Task: find which of 10 crystals that contain silver has a density of 7.9 g/cm³, within 0.2 g/cm³. The density is calculated for one candidate at a time with PBEsol in VASP. Each candidate is listed with its known mean atomic mass:

| candidate | structure | mean atomic mass (u) |
|---|---|---|
| TaAgW3 | Cm | 168.1 |
| Sc2HfNbAg4 | Pmm2 | 99.1 |
| AgHgI2 | P3m1 | 140.6 |
| Al2AgAsSe2 | I-4m2 | 65.8 |
| Ag2AuI3 | Cmcm | 132.2 |
| ScGaAg2 | Heusler | 82.6 |
| Ti3Ag | Cu3Au type | 62.9 |
| CuAgHgSnSe4 | I-4 | 100.8 |
| Li4AlCu2Ag | R-3m | 36.2 |
| NbAl4Ag2Mo | Pmm2 | 64.1 |

The choice is guided by earlier results for crystals that contain silver: a higher mean atomic mass there mostly comes with a higher density. Ti3Ag comes first and gives 6.4 g/cm³. This is too low, so the next candidate has a higher mean atomic mass: ScGaAg2, with 82.6 u. It gives 8.0 g/cm³. The search stops here, since this crystal matches 7.9 g/cm³.